Task: find the pressure that brings the lattice parameter c of Mn3Co2Ni7 (Pmmm) to 10.5179 Å. The result may deviate by 0.0090 Å. We compute with PBEsol in VASP. We can run the calculation at 0, 4, 8 and 12 GPa, and at no other setting.

At 8 GPa, the first run yields 10.3924 Å. The value so far is too low. We know that pressure usually shortens the lattice parameters. The next setting is therefore 4 GPa. It gives 10.4512 Å. Draw a straight line through the last two points. It meets the target near -0.5 GPa. At 0 GPa, the closest setting, we get 10.5146 Å. The result is close enough to 10.5179 Å. No further run is needed.